Finding the biaxial strain in the (001) plane that gives PbTiO3 (P4mm) a chosen minimum direct gap

The aim is to find the biaxial strain in the (001) plane at which the minimum direct gap of PbTiO3 (P4mm) reaches 2.80 eV, within 0.01 eV. Calculations with PBE in VASP answer this. Only the settings -1, -0.5, 0, +0.5 and +1 % are accessible in the calculations.

A first calculation is made at 0 %. It yields 2.88 eV. The result lies above the target. To find the direction, a second run follows at +1 %, giving 2.93 eV. A linear estimate puts the target at roughly -1.60 %. The nearest setting, -1 %, gives 2.81 eV. With this result, the target of 2.80 eV is met within the tolerance. The search is complete.